Using VASP with PBE, we look for the biaxial strain in the (0001) plane at which the density of LiHF2 (R-3m) comes to 2.133 g/cm³, to within 0.008 g/cm³. Runs are possible only at -2, -1, 0, +1 and +2 %.

Starting at 0 % yields 2.171 g/cm³. So far the result is too high. Because stretching a crystal usually lowers its density, the search turns to +2 %. The run there gives 2.098 g/cm³. From the last two results, a straight line suggests roughly +1.0 %. The nearest choice is +1 %, which gives 2.134 g/cm³. The target of 2.133 g/cm³ is met within the tolerance, and the search is complete after three runs.